# Matching a set minimum direct gap: survey of crystals of space group Imma

Which of 12 crystals of space group Imma has a minimum direct gap of 0.99 eV, within 0.09 eV? Candidates are calculated one by one, using PBEsol in VASP 6.6.1.

Earlier calculations give the following values of formation energy for the candidates.

```
candidate  formation energy (eV/atom)
ScAlO3                        -3.3205
MgGaInO4                      -2.0809
MgZnGeO4                      -1.9972
CsNbWO6                       -2.5219
HfSnO4                        -2.3969
LaVN2F2                       -2.1344
Zr2SiN4                       -1.2461
MgIn2O4                       -1.9783
MgCoGeO4                      -1.7742
ZnCoSiO4                      -1.7355
SnO2                          -1.4706
CdAl2O4                       -2.3542
```

In crystals of space group Imma, earlier calculations show the minimum direct gap tending to be smaller when the formation energy is higher. Candidates are chosen with this in mind. The first candidate is HfSnO4, with a minimum direct gap of 2.30 eV. Since the value is too high, the search moves to a higher formation energy and takes SnO2 (-1.4706 eV/atom), which yields 1.80 eV. The value exceeds the target. We therefore moved to Zr2SiN4, whose formation energy is higher at -1.2461 eV/atom, and obtained 0.95 eV. This crystal meets the requirement, and no further candidates need checking.